Calculations with PBE in VASP 6.6.1 are used to find the biaxial strain in the (0001) plane for which RbAuC2N2 (R-3) attains an in-plane stress of 0.067 GPa, to within 0.010 GPa. The settings considered here are restricted to -1.6, -0.8, +0.8 and +1.6 %.

The first run, at −1.6 %, yields −0.141 GPa. It is known that more stretching needs more tensile stress. With the current value too low, the calculation was therefore repeated at −0.8 %, which yielded −0.070 GPa.

A straight line through the last two runs reaches the target at about +0.74 %. The nearest available setting, +0.8 %, gives 0.063 GPa. The result is therefore sufficiently close to the target of 0.067 GPa, and no further runs were needed.